We have 11 crystals that contain sodium and want one whose elastic constant C11 is 147 GPa, give or take 10 GPa. We calculate the elastic constant C11 for one candidate after another with MACE-MPA-0 in MACE. Here is the formation energy for each candidate, taken from earlier calculations.

| candidate | formation energy (eV/atom) |
|---|---|
| NaGaSe2 (I-42d) | -0.873 |
| NaScZr2O6 (Fm-3m) | -2.777 |
| NaBiO3 (R3c) | -1.255 |
| NaLiIn2O2 (P4/mmm) | -1.112 |
| Na2AgI3 (P-3m1) | -1.030 |
| Na3BrCl2 (P-6m2) | -1.795 |
| NaLiNbSbS6 (R3) | -0.708 |
| NaTa2BiO6 (Fm-3m) | -2.332 |
| Na2NbBiO6 (R3) | -1.927 |
| Na2Li2SO (R-3m) | -1.149 |
| NaBi3 (Cu3Au type) | -0.153 |

For crystals that contain sodium, earlier results tell us something useful: when the formation energy is higher, the elastic constant C11 is mostly lower. So we let the formation energy steer the search. The first candidate is NaBi3, which gives 54 GPa. Too low. We move to a lower formation energy and take NaLiNbSbS6, whose formation energy is -0.708 eV/atom. It gives 67 GPa. Since we're below the target, we try NaBiO3, with its lower formation energy of -1.255 eV/atom. It gives 153 GPa. So this is the crystal we are looking for, and we stop after three runs.